To identify the biaxial strain in the (001) plane giving a mean nearest-neighbour distance of 2.9253 Å (tolerance 0.0020 Å) for Na2Se (antifluorite), we performed r2SCAN+D3(BJ) calculations in GPAW at several settings. Runs are available at 0, +1, +2 and +3 % and at no other settings.

The first run, at 0 %, gives 2.9116 Å. Because stretching a crystal usually moves its atoms apart, a result that is too low points towards +1 %. The calculation at that setting gives 2.9245 Å. With the target of 2.9253 Å now matched within the tolerance, the search ends after two runs.